# Selecting from crystals of space group R3 by minimum direct gap

Using GPAW with revPBE, we screen 9 crystals of space group R3 one by one for a minimum direct gap of 3.56 eV within 0.03 eV.

Each candidate's formation energy, taken from earlier calculations, is listed in the table.

```
candidate  formation energy (eV/atom)
ScAlGa2O6                     -2.3291
Li2TaNbO6                     -2.4948
AlGa2InO6                     -1.8361
ScAl2GaO6                     -2.6062
Li2TaPO6                      -2.0921
LuAlGa2O6                     -2.2982
Li2TaSbO6                     -2.0161
LuAl2GaO6                     -2.5673
Al2GaInO6                     -2.1078
```

Guided by earlier results, in which crystals of space group R3 with a higher formation energy mostly show a smaller minimum direct gap, the search proceeds accordingly.

1. For LuAlGa2O6, the first candidate, the minimum direct gap is 3.17 eV.
2. To raise the result, the next candidate has a lower formation energy: Li2TaNbO6 at -2.4948 eV/atom, yielding 3.55 eV.

This is the crystal sought, found after two runs.